For BaPCl (Cc), we want to find the biaxial strain in the (001) plane at which the band gap comes to 1.595 eV, within 0.005 eV. We answer this with calculations using HSE06@PBE in GPAW. The crystal structures used here were relaxed beforehand with a different method, r2SCAN. The settings available to us are limited to -3, -2, -1 and 0 %, so the search has to stay within these values.

We begin at 0 %. This first run gives 1.694 eV.

A value that is too high at an extreme setting narrows the search a good deal: only the settings on one side are left. Following this, we move on to -2 %. The calculation gives 1.619 eV.

If we draw a straight line through the last two results, it meets the target at roughly -2.6 %. We take the closest available setting, -3 %, and get 1.598 eV.

That result lies within the tolerance, and we can stop here. The search took three runs.